Setting the shortest interatomic distance of MgS (rock salt) by isotropic strain

Which isotropic strain gives MgS (rock salt) a shortest interatomic distance of 2.639 Å? A deviation of up to 0.005 Å is accepted. The shortest interatomic distance is calculated with LDA in the unnamed plane-wave code. The available settings are -2.5, -2, -1, -0.5, 0, +0.5, +1, +1.5, +2.5 and +3 %. No others can be computed.

The first setting tried is 0 %. It yields 2.564 Å.
So far the result is too low. We know that stretching the lattice lengthens the bonds. That points to +0.5 %, which gives 2.577 Å.
Assuming a straight line through the last two runs, the target falls at about +2.88 %. The nearest setting, +3 %, gives 2.642 Å.
That is within the tolerance, so no further run is needed. Total: three runs.